For HgSe (zinc blende), the share of Se replaced by Te was sought at which the volume per atom equalled 30.863 Å³ to within 0.300 Å³. All runs used PET-OMat-S+D3(BJ) in UPET. Runs were possible only at 0, 25, 50, 75 and 100 %.

A first calculation at 100 % returned 35.182 Å³.

The initial setting was at one end of the range, and the result was too high. All remaining candidates lay on one side of it. The next run used 75 % and gave 33.769 Å³.

By linear estimate from the two latest runs, the target lay near 24 %. The next run used 25 % and gave 30.918 Å³.

The result met the target of 30.863 Å³ within the tolerance, so no further runs were made.